At which pressure does the density of TiVGe2 (Pmmm) reach 7.030 g/cm³, to within 0.010 g/cm³? Calculations with PBEsol in GPAW can answer that. The calculations can only be run at a fixed set of settings: 0, 1.5, 3, 4.5 and 6 GPa.

To begin with, a calculation at 4.5 GPa yields 7.072 g/cm³.
It is well established that pressure raises the density. Given that the current value is too high, 3 GPa is the natural next choice, and it yields 7.004 g/cm³.
No available setting hits the target. Between the neighbouring settings 3 GPa and 4.5 GPa, the results bracket 7.030 g/cm³ without either being close enough. Of the pair, 3 GPa comes nearest, at 7.004 g/cm³. Drawing a straight line between the two results suggests the target would be met at about 3.6 GPa.